Dependence of the volume per atom of TiO2 (P4_2/mnm) on strain along [001] under uniaxial stress

The strain along [001] under uniaxial stress at which the volume per atom of TiO2 (P4_2/mnm) reaches 10.626 Å³, within 0.004 Å³, is sought by calculations with PBE in VASP. No settings other than -2.4, -1.6, -0.8 and 0 % can be used for runs.

The initial calculation is performed at 0 % and yields 10.679 Å³. The value obtained so far is too high. Since stretching a crystal usually gives it more volume, -1.6 % was run next, and 10.624 Å³ was obtained. The target of 10.626 Å³ is thereby met within the tolerance. No further runs are needed. An interpolation between the runs gives about -1.542 % for exactly 10.626 Å³.